It is to be determined at which biaxial strain in the (10-10) plane the Fermi velocity of AlGa (R-3m) is 14.20 ×10⁵ m/s, with a tolerance of 0.01 ×10⁵ m/s. PBEsol calculations in VASP 6.6.1 are used for this. Only the settings -3, -1.5, 0 and +1.5 % are available for the runs.

A first run was made at 0 %, giving 14.17 ×10⁵ m/s. The result is too low. Since one run does not show which way to go, a second run was made at −3 %, giving 14.23 ×10⁵ m/s. A linear estimate from the last two runs places the target near −1.5 %. The closest available setting is −1.5 %, where 14.20 ×10⁵ m/s was obtained. As the target is reached within the tolerance, the search is stopped. Three runs were made in all.

For reference, the runs are tabulated below in the sequence in which they were performed.

| strain (%) | mean Fermi velocity (×10⁵ m/s) |
|---|---|
| 0 | 14.17 |
| −3 | 14.23 |
| −1.5 | 14.20 |